The question is which of 13 point defects in crystals that contain gallium has a maximum gap near the Fermi level of 0.865 eV, within 0.070 eV. I answer it by calculating the candidates one after another with r2SCAN+D3(BJ)-ATM in the unnamed plane-wave code.

I start from earlier calculations, which give the distance to the site's neighbours for every candidate:

| candidate | crystal structure | defect | mean distance to neighbours (Å) |
|---|---|---|---|
| GaN | wurtzite | 4.17% Re | 2.0246 |
| GaInO3 | P6_3/mmc | 25% Al | 1.8872 |
| Ga2TeSe | R3m | 14.3% As, −0.5% biaxial strain in the (0001) plane | 2.4481 |
| GaInAsP | Cm | 11.1% Si | 2.4755 |
| GaAlP2 | P-4m2 | Si-doped, cell of 32 atoms | 2.2793 |
| Ga2O3 | C2/m | Zr-doped, cell of 30 atoms | 1.9652 |
| GaCdSbSe | R3m | 25% Ag | 2.6422 |
| Zn3Ga2Se6 | R3 | Li-doped, cell of 33 atoms | 2.4609 |
| Sc3GaN4 | R-3m | C-doped, cell of 32 atoms | 2.1910 |
| Ga2TeS2 | I4_1md | Cl-doped, cell of 30 atoms | 2.8258 |
| Ga6AsP5 | Cm | Zn-doped, cell of 36 atoms | 2.3738 |
| ScGa2N3 | P6_3mc | 6.25% Cd | 2.1876 |
| Ga5As4P | Cm | Si-doped, cell of 50 atoms | 2.3684 |

Earlier results for point defects in crystals that contain gallium indicate that the maximum gap near the Fermi level tends to be smaller when the distance to the site's neighbours is larger, so I chose candidates with this in mind.

The first candidate is Si-doped Ga5As4P, with a maximum gap near the Fermi level of 1.317 eV.

The value is above the target. I therefore chose GaInAsP with 11.1% Si, with its larger distance to the site's neighbours of 2.4755 Å, and got 0.911 eV.

This crystal is the one that matches the target of 0.865 eV, so the search is complete.